**Band gap across crystals that contain lithium: searching for a target value**

To find which of 14 crystals that contain lithium has a band gap of 1.89 eV within 0.08 eV, I calculated the band gap for one candidate at a time with vdW-DF-C09 in SIESTA 5.4.2.

Previous calculations have already provided the formation energy of all candidates, as shown here:

| candidate | structure | formation energy (eV/atom) |
|---|---|---|
| Li2SnTe3 | Imm2 | -0.5267 |
| Li2SbPO6 | R-3 | -1.8656 |
| Li2Mg | I4/mmm | -0.0432 |
| Li2GeTe3 | Imm2 | -0.4544 |
| LiSbS2 | P4/mmm | -0.8364 |
| Li2ZnSnS4 | I-42m | -1.0236 |
| Li2TaNbO6 | R-3 | -2.8779 |
| LiBiS2 | Amm2 | -0.7690 |
| Sr3Li4PbN4 | I-42m | -0.6524 |
| LiLaBr4 | R-3m | -1.9284 |
| LiMg2Ga | Heusler | -0.1916 |
| Li2ZnGeTe2Se2 | P1 | -0.5916 |
| LiAsBr4 | R-3m | -0.9514 |
| LiMo3S6 | P-3m1 | -1.0570 |

Among crystals that contain lithium, a higher formation energy has mostly gone together with a smaller band gap in earlier results, and we can use that to pick candidates.

1. For LiAsBr4, the first one tried, the band gap is 0.00 eV.
2. Too low. A lower formation energy should help, so Li2TaNbO6 is next, with a formation energy of -2.8779 eV/atom, and it gives 2.75 eV.
3. That is too high, so the next candidate should have a higher formation energy: LiLaBr4, with -1.9284 eV/atom. It gives 1.94 eV.

So this crystal is the one, found after three runs.